OsSi (P2_13): setting the strain normal to the plane with the biaxial strain in the (111) plane

We want to find the biaxial strain in the (111) plane at which OsSi (P2_13) has a strain normal to the plane of 1.22 %, give or take 0.10 %. To find it, we run PBE calculations in Quantum ESPRESSO. The available settings are limited to -2, -1, +1 and +2 %.

The first calculation is done at -1 %. It comes out at 0.55 %. Our current value is too low, and a crystal that is stretched in a plane usually gets thinner across it. The search therefore moves to -2 %, which gives 1.17 %. This lies within the tolerance around the target of 1.22 %, and the search stops after two runs.